The biaxial strain in the (0001) plane at which Li2NbBiO6 (R-3) reaches the target minimum direct gap

At which biaxial strain in the (0001) plane does the minimum direct gap of Li2NbBiO6 (R-3) reach 1.330 eV, within 0.006 eV? Calculations with PBE in GPAW are used to find out. Results can be obtained at 0, +0.75, +1.5 and +2.25 %, but not at intermediate settings.

At 0 %, the starting point, the result is 1.458 eV. A value too high at the extreme setting leaves settings on one side only. Of these, +1.5 % comes next. Its result is 1.380 eV. A linear estimate from the last two results puts the target near +2.46 %. The closest setting available, +2.25 %, gives 1.334 eV. The search ends here, after three runs. The result is within the tolerance.